## Density of Si2Sn3Pb3 (Pmm2) as a function of pressure

I ran r2SCAN in VASP to find the pressure at which Si2Sn3Pb3 (Pmm2) reaches a density of 6.70 g/cm³. The tolerance was 0.01 g/cm³. The settings available to me are 0, 0.5, 1 and 2 GPa, and nothing in between.

The first run, at 0 GPa, gives 6.43 g/cm³. Right now the value is too low. Since pressure raises the density, I moved to 1 GPa. The value there is 6.57 g/cm³. The linear estimate from the last two runs is about 1.93 GPa. I used 2 GPa, the closest setting, and got 6.70 g/cm³. That is within the tolerance, so the search stops here.